This section identifies a crystal among 8 crystals of space group C2/m that contain nickel whose net spin moment per atom equals 1.575 μB within 0.050 μB. Each candidate is calculated in turn with LDA in SIESTA. The crystal structures come from a prior relaxation with PBE. For each candidate, the density of states near the Fermi level is known from earlier calculations, as the following table shows.

```
candidate  DOS within 0.2 eV of the Fermi level (states/eV per atom)
FeNi                                                           0.897
FeCo2Ni                                                        1.118
Ni2Au                                                          1.620
FeNi3                                                          1.250
Ni2AgAu                                                        1.215
Ni3Pt                                                          1.702
Fe3Ni5Pt2                                                      1.159
Ni2Pt                                                          1.748
```

The choice of candidates follows a trend seen in earlier results for crystals of space group C2/m that contain nickel. In these, a higher density of states near the Fermi level usually comes with a smaller net spin moment per atom.

1. Ni2Au comes first, with a calculated net spin moment per atom of 0.353 μB.
2. This is too low, so we turn to a crystal with a lower density of states near the Fermi level: FeNi, with a density of states near the Fermi level of 0.897 states/eV per atom, gives 1.624 μB.

This crystal is therefore the one we look for, and the search ends.